We look for the share of Ga replaced by In that brings the volume per atom of AlGa5N6 (P31m) to 11.3 Å³ (tolerance 0.2 Å³), calculating with PET-OMAD-S in UPET. Settings available for runs: 0, 20, 60, 80 and 100 %. Intermediate values are not covered.

A first run at 80 % yields 13.8 Å³. The value is too high. With a single point the direction is unclear, so we try 60 %, which gives 13.1 Å³.

A linear estimate from the last two points puts the target near 9 %. We run at 0 %, the closest setting, and get 11.2 Å³. This meets the target of 11.3 Å³ within tolerance, and the search ends after three runs in total.